We want to find, among 11 crystals of two elements, one with a density of 5.46 g/cm³ (within 0.60 g/cm³). Each candidate is calculated in turn using vdW-DF-cx in VASP 6.6.1. For each candidate, the known mean atomic mass is given in the following table.

```
candidate,mean atomic mass (u)
BeTe (zinc blende),68.3
SiO2 (CdI2 type),20.0
GaRu (CsCl type),85.4
ZrIr3 (Cu3Au type),167.0
CdS (wurtzite),72.2
NiCu (R-3m),61.1
WN (WC type),98.9
MnAl2 (fluorite),36.3
Ti3Cu (Cu3Au type),51.8
Na2S3 (Cmc2_1),28.4
CO2 (P4_2/mnm),14.7
```

In crystals of two elements, the mean atomic mass and density have tended to move together in earlier results: a higher mean atomic mass mostly means a higher density. That guides the search.

First up is MnAl2, and its density is 3.60 g/cm³.

That falls short, so the next candidate is NiCu, with a higher mean atomic mass of 61.1 u. Its result is 9.34 g/cm³.

From a straight line through the two most recent results, the target should sit at a mean atomic mass of about 44.3 u. The best match left is Ti3Cu at 51.8 u, giving 5.68 g/cm³.

This crystal matches the target within tolerance, which ends the search.